## Finding the strain along [001] under uniaxial stress at which LiZnP (half-Heusler) reaches a target volume per atom

Goal: find the strain along [001] under uniaxial stress that gives LiZnP (half-Heusler) a volume per atom of 15.18 Å³, to within 0.01 Å³. Method: PBEsol in GPAW 26.7.0. Runs are possible only at -1.5, -1, -0.5 and 0 %.

At 0 %, the first run gives 15.31 Å³. The current result is too high. We know that stretching a crystal usually gives it more volume. So we move to -0.5 %. The result there is 15.26 Å³. The last two runs define a straight line. It meets the target at roughly -1.30 %. At -1.5 %, the nearest setting, we get 15.18 Å³. That is close enough to 15.18 Å³. We stop here.